Among 11 crystals that contain sulfur, we looked for a maximum zone-centre phonon frequency without LO shift of 396 cm⁻¹ to within 8 cm⁻¹, calculating one candidate at a time with MACE-MPA-0 in MACE.

The table below lists the volume per atom of each candidate, taken from earlier calculations.

```
candidate,structure,volume per atom (Å³)
Zn6TeSe2S3,P3m1,22.8
BaSnS3,P6_3/mmc,26.6
ScGaCu2S4,I-42m,20.3
Co3S4,Fd-3m,14.3
MgCu2SiS4,P-3m1,19.7
Cd5TeSeS3,Imm2,28.9
Mg5TeSeS3,Imm2,26.2
Lu2AlGaS5O,Cm,19.9
Zn2Hg2SnS5,Imm2,24.9
BaHfS3,I4/mcm,24.7
Hg5Te2SeS2,I4mm,25.7
```

We used a trend from earlier results for crystals that contain sulfur: those with a larger volume per atom mostly have a lower maximum zone-centre phonon frequency without LO shift.

The search began with BaHfS3. Its maximum zone-centre phonon frequency without LO shift was 411 cm⁻¹. This was too high, so a crystal with a larger volume per atom came next: Hg5Te2SeS2, whose volume per atom is 25.7 Å³. It gave 167 cm⁻¹. A linear estimate gave about 24.8 Å³ for the volume per atom. The closest candidate left was Zn2Hg2SnS5, with 24.9 Å³, and it came out at 296 cm⁻¹. No crystal was found. The rule used for the search, together with the results up to that point, placed the required volume per atom between 24.7 Å³ and 24.9 Å³. None of the remaining candidates had a value there. Of the crystals computed, BaHfS3 came closest, with 411 cm⁻¹.